The question is which biaxial strain in the (111) plane brings the band gap of MgO (rock salt) to 4.42 eV, within 0.03 eV. Calculations with PBEsol in VASP answer it. The available settings are -1, 0, +1 and +2 %. No others can be run.

At +2 %, the first result is 4.20 eV. The first setting lay at the edge of the range. The resulting value was too low. The search could only continue in one direction. It continued with 0 %. The value there is 4.65 eV. Fitting a straight line to the last two points puts the target at about +1.0 %. The run at +1 %, the nearest option, gives 4.42 eV. This is close enough to 4.42 eV. The search is complete.